Using SevenNet with SevenNet-l3i5, we searched for the pressure that brought the lattice parameter c of SrHfP2 (R-3m) to 20.1718 Å, within a tolerance of 0.0080 Å. Only the settings 0, 0.5, 1, 1.5 and 2 GPa were available for the calculations.

At 0 GPa, the initial run resulted in 20.3364 Å.

The value obtained so far was too high. Since pressure usually shortens the lattice parameters, the search moved to 1 GPa, which gave 20.2544 Å.

Drawing a straight line through the last two points gave an estimate of about 2.01 GPa. The nearest available setting was 2 GPa, which gave 20.1773 Å.

This value fell within the tolerance, so the search was concluded after three runs.